This protocol describes a search for the strain along [0001] under uniaxial stress at which the transverse strain of Sc2InN3 (P-3m1) equals 0.19 % within 0.04 %. All runs use r2SCAN in the unnamed plane-wave code. In this protocol, the allowed settings are fixed to -2, -1, +1 and +2 %. Intermediate settings cannot be run.

We start at -2 % and obtain 0.40 %.

Known from physics: a crystal that is stretched in one direction usually shrinks across it. With the current value too high, the search moves to -1 % and obtains 0.19 %.

The target is reached within the tolerance after two runs, and the search is complete.